The target is a volume per atom of 20.675 Å³ for LiMg (WC type), with a tolerance of 0.030 Å³. We vary the biaxial strain in the (10-10) plane and compute each setting with PBEsol in GPAW 26.7.0. Runs are possible only at -1.5, -0.75, 0, +0.75 and +1.5 %, and the search therefore stays within this set.

We begin with a run at 0 %. It gives 21.099 Å³. So far the value is too high. We know that stretching a crystal usually gives it more volume. The next run therefore uses −1.5 % and returns 20.686 Å³. This is close enough to the target of 20.675 Å³, and the protocol ends after two runs.